**Searching crystals of space group I-4 for a target formation energy**

Using PBEsol in Quantum ESPRESSO 7.5, we calculate the formation energy of candidates from a set of 8 crystals of space group I-4, one at a time, until one lies within 0.040 eV/atom of -0.188 eV/atom.

We start from the volume per atom of each candidate, which earlier calculations provide. The table shows the values.

```
candidate   volume per atom (Å³)
CdHgSnTe4                 33.509
NaAuRe2O8                 13.672
TiSi5N8                   10.060
AlPS4                     21.822
MgCu2GeSe4                22.239
Si4PbC5                   11.514
HfSi5N8                   10.450
ZrSi5N8                   10.524
```

The choice is guided by what earlier results show for crystals of space group I-4: where the volume per atom is larger, the formation energy is mostly higher as well.

First we calculate HfSi5N8 and get -1.155 eV/atom.

We are below the target. The next crystal, MgCu2GeSe4, has a larger volume per atom (22.239 Å³) and gives -0.455 eV/atom.

The value is below the target, so we go to a larger volume per atom. CdHgSnTe4, with 33.509 Å³, gives -0.182 eV/atom.

With this result, the crystal we were after has been found.